The task is to find a crystal with a formation energy of -0.5629 eV/atom, within 0.0200 eV/atom, among 11 crystals that contain molybdenum. The formation energy of each candidate is computed separately with RPA@r2SCAN in VASP. All structures had been relaxed with r2SCAN before these calculations were made.

For all candidates, the mean atomic mass is available beforehand:

| candidate | structure | mean atomic mass (u) |
|---|---|---|
| WMo3N4 | P-6m2 | 66 |
| Ru2WMo | P4/mmm | 120 |
| Mg2CrMoN4 | P-6m2 | 32 |
| VMoB2 | Amm2 | 42 |
| NbMoB4 | P6/mmm | 39 |
| WMoN2 | P-6m2 | 77 |
| VMo7C4 | P3m1 | 64 |
| Mo3As2P | R32 | 78 |
| TaWMo2N4 | Amm2 | 77 |
| Pt2Mo | I4/mmm | 162 |
| W2Mo3N5 | P-6m2 | 73 |

Among crystals that contain molybdenum, a higher mean atomic mass mostly goes with a higher formation energy, according to earlier results. The search uses this rule.

1. Start with VMo7C4. The result is -0.1414 eV/atom.
2. The result exceeds the target. We therefore choose Mg2CrMoN4, whose mean atomic mass is lower (32 u), and obtain -0.8470 eV/atom.
3. A straight line through the last two results puts the target at a mean atomic mass of about 45 u. Of the remaining candidates, VMoB2 comes nearest (42 u). It gives -0.6897 eV/atom.

The search stops here after three runs. The rule and the data collected up to this point place the mean atomic mass of the wanted crystal between 42 u and 64 u, and none of the remaining candidates falls in that range. Of all results, VMoB2's value of -0.6897 eV/atom came closest.